**Screening crystals of space group Cm that contain selenium for a target volume per atom**

We look among 12 crystals of space group Cm that contain selenium for one with a volume per atom of 26.14 Å³, within 0.40 Å³. The candidates are calculated one after the other with PBEsol, using VASP.

The candidates, with their known mean atomic mass, are listed in the following table.

```json
[
  {"candidate": "Mg2Zn3CdTe2Se4", "mean atomic mass (u)": 77.4},
  {"candidate": "In4Te2SeS", "mean atomic mass (u)": 103.2},
  {"candidate": "Sn2Pb8Te5Se5", "mean atomic mass (u)": 146.4},
  {"candidate": "Mg4TeSe3", "mean atomic mass (u)": 57.7},
  {"candidate": "CaMg3Se4", "mean atomic mass (u)": 53.6},
  {"candidate": "La4Se3SO4", "mean atomic mass (u)": 74.1},
  {"candidate": "GaAgHg2SeS3", "mean atomic mass (u)": 94.2},
  {"candidate": "TiSn3Se4S4", "mean atomic mass (u)": 70.7},
  {"candidate": "Li4AsP3Se8", "mean atomic mass (u)": 51.7},
  {"candidate": "InCdAgSe3", "mean atomic mass (u)": 95.3},
  {"candidate": "CdHg3Pb2Te4Se2", "mean atomic mass (u)": 149.7},
  {"candidate": "Mg3Zn2Cd4Se9", "mean atomic mass (u)": 75.8}
]
```

Earlier results for crystals of space group Cm that contain selenium show that those with a higher mean atomic mass mostly have a larger volume per atom. This guides the choice of the next candidate.

For the first candidate, La4Se3SO4, the volume per atom comes out at 19.91 Å³. The result is below the target. We therefore move to a higher mean atomic mass and take Sn2Pb8Te5Se5 (146.4 u), which gives 30.40 Å³. As the result lies above the target, the next choice is In4Te2SeS, with a lower mean atomic mass of 103.2 u. It gives 28.18 Å³. Since the value exceeds the target, the next candidate should have a lower mean atomic mass. This is Mg2Zn3CdTe2Se4, at 77.4 u, which yields 26.41 Å³. The result fits the target, so this is the crystal in question. In all, four runs were made.